**Finding the biaxial strain in the (11-20) plane at which Sr3ZrTi2O9 (P-3m1) reaches a target in-plane stress**

We determine at what biaxial strain in the (11-20) plane the in-plane stress of Sr3ZrTi2O9 (P-3m1) comes to −5.44 GPa within a tolerance of 0.50 GPa. The calculations are carried out with rigid-ion Morse in LAMMPS 22 Jul 2025. Within the present set of calculations, the setting can take only the values -1.5, -0.75, +0.75 and +1.5 %, and values in between are not accessible.

Starting at −0.75 %, we obtain −2.52 GPa.

As the current result is too high and more stretching needs more tensile stress, the search continues on the side this indicates, with −1.5 %. That run gives −5.21 GPa. Since this falls inside the tolerance, the search ends, after two runs in total.